The target is a formation energy of −1.1384 eV/atom, within 0.1000 eV/atom. The candidates are 11 crystals that contain hafnium. Each run uses PBE in VASP on one candidate.

Each candidate appears below with its known mean atomic mass.

| candidate | structure | mean atomic mass (u) |
|---|---|---|
| ZrHfAlAsTe2 | P-4m2 | 104.5 |
| HfSn3S4O4 | Cmmm | 60.6 |
| HfSiN2O | P2_1 | 50.1 |
| Mg2ZrHfS6 | R3 | 51.1 |
| La2Hf2O7 | Fd-3m | 67.9 |
| Hf6CN5 | C2/m | 96.1 |
| HfSiO4 | C222_1 | 45.1 |
| YHfFe2Co2 | Imm2 | 82.8 |
| HfCoSi2 | Pmma | 73.4 |
| HfTa5N6 | P-6m2 | 97.3 |
| Hf2TiTaO8 | P2/m | 59.5 |

Among crystals that contain hafnium, a higher mean atomic mass mostly goes with a higher formation energy. The search uses this to pick candidates.

The first candidate is Mg2ZrHfS6. Its formation energy comes out as −1.4701 eV/atom.

This result is too low. A crystal with a higher mean atomic mass is therefore next. This is Hf2TiTaO8, with a mean atomic mass of 59.5 u. It gives −3.1686 eV/atom.

The result for Hf2TiTaO8 moved away from the target, against the rule of thumb. So the mean atomic mass is not all that counts. The search goes on. Since the value is below the target, I choose Hf6CN5, whose mean atomic mass is higher at 96.1 u. Its result is −1.6634 eV/atom.

Too low a value calls for a higher mean atomic mass. The next candidate is ZrHfAlAsTe2, at 104.5 u. The result is −0.7674 eV/atom.

By a straight line through the last two points, the target lies near a mean atomic mass of 101.0 u. Of the candidates left, HfTa5N6 is closest, with 97.3 u. It yields −1.1620 eV/atom.

The tolerance is met. The search ends after five runs.